Among 15 crystals of space group R-3m, one with a maximum zone-centre phonon frequency without LO shift of 116.5 cm⁻¹ to within 20.0 cm⁻¹ was sought. Candidates were calculated one at a time with PET-OMat-S in UPET.

Already available for all candidates is the mean atomic mass, as listed here.

```
candidate  mean atomic mass (u)
Ag3Au3Sn2                143.99
Ta2Mo3                   129.95
Pt4GeSe5                 124.78
La2Ag17                  111.14
Co3Cu                     60.09
NbAlC2                    35.98
HfTaSi2                  103.90
Fe6CoPt                   73.64
Y2ScAlN4                  38.22
Os6GeAs                  161.12
TiAl2Rh                   51.19
Ru4Mo3                    98.88
TiTa2C2                   86.76
Sc5In2N7                  39.46
Cr3In2                    77.13
```

In earlier results for crystals of space group R-3m, a higher mean atomic mass usually came with a lower maximum zone-centre phonon frequency without LO shift. Candidates were selected with this in mind.

To begin, Ru4Mo3 is taken, giving a maximum zone-centre phonon frequency without LO shift of 219.6 cm⁻¹. Too high. A crystal with a higher mean atomic mass is chosen, Pt4GeSe5 (124.78 u), and gives 161.2 cm⁻¹. Joining the last two results by a straight line gives an estimated mean atomic mass of about 144.60 u, and Ag3Au3Sn2, with 143.99 u, is the closest candidate left. Its result is 115.2 cm⁻¹. Because this result lies within the tolerance, this crystal is the one sought, identified after three runs.